Setting the thickness of a film with (111) faces to get the target ionisation energy for Cu2O (Pn-3m)

To see where the ionisation energy of Cu2O (Pn-3m) comes to 5.32 eV within 0.02 eV, I varied the thickness of a film with (111) faces and calculated each case with PBEsol in VASP. All structures had been relaxed with PBE first, and I used them as they were. Of all the settings, only 5, 7.5, 10 and 12.4 Å are open to me for runs.

At 10 Å, the first result was 4.92 eV. Since the value was too low and one run says nothing about the direction, I checked 7.5 Å too and found 4.94 eV. I was heading the right way but hadn't reached the target, so I tried 5 Å next. The result was 5.32 eV. This is close enough to 5.32 eV, and the search ended with that run.